We searched for the biaxial strain in the (0001) plane that brings the band gap of CaMgTe2 (P3m1) to 4.40 eV within 0.03 eV, using GLLB-SC in GPAW. These calculations use structures relaxed with PBEsol. The calculations are limited to 0, +1.2, +2.4 and +3.6 %.

A first calculation at 0 % yields 4.56 eV.

With the first run at an extreme setting and its value too high, the search can only continue to one side. +1.2 % gives 4.42 eV.

This lies close enough to the target of 4.40 eV, and the search is complete after two runs.